Setting the birefringence of BaTiO3 (R3m) by biaxial strain in the (0001) plane

Target: a birefringence of -0.123, within 0.004, for BaTiO3 (R3m). Setting varied: biaxial strain in the (0001) plane. Method: PBE in VASP 6.6.1. No setting other than -2, -1, 0, +1 and +2 % can be run.

A first calculation at 0 % returns -0.146. One run cannot show the direction for a value below the target. A run at +2 % is added and gives -0.190. By a linear estimate the target lies at about −1.0 %. The run at −1 %, the nearest setting, gives -0.126. This matches the target within the tolerance. The search ends here, after three runs.